Target: a band gap of 0.801 eV for WS2 (P6_3/mmc), to within 0.008 eV. Variable: biaxial strain in the (0001) plane. Calculations: LDA, Quantum ESPRESSO. Calculations are available only at -2.4, -1.2, 0, +1.2 and +2.4 %.

The search begins at 0 % with a result of 0.828 eV. This is too high. The direction of the dependence is not yet known, so a second run is made at +2.4 %. It gives 0.731 eV. A straight line through the last two results puts the target near +0.7 %. At +1.2 %, the nearest setting available, the value is 0.803 eV. This meets the target within the tolerance. No further runs were made.